**The minimum direct gap of WMoS4 (single layer) as a function of biaxial strain in its plane**

Calculations with PBE, run in GPAW, are used to locate the biaxial strain in its plane at which the minimum direct gap of WMoS4 (single layer) comes to 1.786 eV, with a tolerance of 0.009 eV. Calculations are available at -2, -1, 0, +1 and +2 % and at no other settings.

A first calculation is made at +2 % and returns 1.501 eV. Since the first run sat at a limit of the range and undershot, the remaining candidates all lie on one side. Of these, 0 % comes next, with a result of 1.702 eV. According to a straight line through the two most recent results, the target lies at about -0.8 %. Since the nearest setting available is -1 %, the next run is made there and gives 1.786 eV. The target of 1.786 eV is thereby met within the tolerance, after three runs in all.